We look for the share of As replaced by P that gives AlGaIn2As4 (Pmm2) a mean nearest-neighbour distance of 2.462 Å, within 0.005 Å. Each run is a PBE calculation in VASP. Runs were possible at a fixed set of settings only. These were 0, 25, 50, 75 and 100 %.

We start at 0 %. The result is 2.545 Å. A value that is too high at an end of the range leaves just one direction to go. So the search moves to 50 %. This run gives 2.479 Å. That step went the right way but not far enough. So we go on to 100 %. It gives 2.444 Å. A linear estimate puts the target at roughly 74 %. We try 75 %, the nearest setting, and get 2.459 Å. That is within the tolerance, and the search ends.

The table below lists every run described above, in the order they were made.

```
share replaced (%)  mean nearest-neighbour distance (Å)
0                                                 2.545
50                                                2.479
100                                               2.444
75                                                2.459
```